The aim is to find, among 8 crystals of space group R3m, one with a mean nearest-neighbour distance of 2.864 Å within 0.020 Å. Candidates are calculated one by one using PBE in VASP 6.6.1.

Below, the candidates are listed together with their mean atomic mass, which is known beforehand.

```
candidate,mean atomic mass (u)
Cd2BiCl,117.3
CdGeSbP,84.4
AgPtIr3,175.9
Ga2AsP,61.3
Ga2In3As3P2,77.1
Al3Ga4As7,63.2
AlSbAsN,59.4
Zn3Hg2O5,67.7
```

The search draws on a trend seen in earlier results for crystals of space group R3m, where a higher mean atomic mass mostly comes with a larger mean nearest-neighbour distance.

1. We begin with Al3Ga4As7, which gives 2.484 Å.
2. Too low. The next choice is Cd2BiCl, whose mean atomic mass of 117.3 u is higher, and it yields 2.859 Å.

This is the crystal the search was looking for, so it ends here.